At which pressure does the volume per atom of TaNbSiGe (Pmm2) reach 15.59 Å³, within 0.03 Å³? We answer this with PBEsol calculations in VASP 6.6.1. The setting must come from the list 0, 1.5, 3 and 6 GPa, as these are the only values at which a run is possible.

We start the search at 0 GPa, which gives 16.11 Å³. The value so far is too high. Since pressure lowers the volume per atom, the next run moves to 1.5 GPa, which gives 15.97 Å³.

A straight line through the last two runs reaches the target at about 5.6 GPa. The nearest available setting is 6 GPa, and it gives 15.60 Å³. This meets the target 15.59 Å³ within the tolerance and ends the search after three runs.

The table that follows records each of these runs, arranged in the order in which they took place.

```
pressure (GPa)  volume per atom (Å³)
0                              16.11
1.5                            15.97
6                              15.60
```